Among 14 crystals that contain phosphorus, we want the one that reaches an effective hole mass of 1.27 mₑ, within 0.05 mₑ. We compute the effective hole mass with PBEsol in VASP, one crystal after another. Here is the minimum direct gap for each candidate, taken from earlier calculations.

\begin{tabular}{lr}
\hline
candidate & minimum direct gap (eV) \\
\hline
Al3InAs3P (Pm) & 1.185 \\
AlIn2As2P (Cm) & 0.612 \\
AgPN2 (I-42d) & 2.663 \\
AlGa3P4 (I-42m) & 1.504 \\
Al4GaInP6 (P3m1) & 1.417 \\
YPO4 (P6\_222) & 5.540 \\
ScNiP (half-Heusler) & 1.371 \\
LiMgP (half-Heusler) & 2.435 \\
Li4MgP2 (R-3m) & 0.777 \\
Ga5InAs4P2 (Pm) & 0.526 \\
Al4Ga4SbP7 (Pm) & 0.444 \\
Ga5As2P3 (C2) & 1.245 \\
Al2Ga6AsP7 (P3m1) & 1.223 \\
Al4Sb3P (Pmm2) & 0.577 \\
\hline
\end{tabular}

We lean on a trend from earlier results. In crystals that contain phosphorus, the ones with a larger minimum direct gap mostly show a larger effective hole mass, and that tells us where to look.

We start with Al3InAs3P, and its effective hole mass comes out at 0.23 mₑ. Too low. We move to a larger minimum direct gap and take AgPN2, whose minimum direct gap is 2.663 eV. It gives 1.30 mₑ. This crystal meets 1.27 mₑ, and we need to look no further.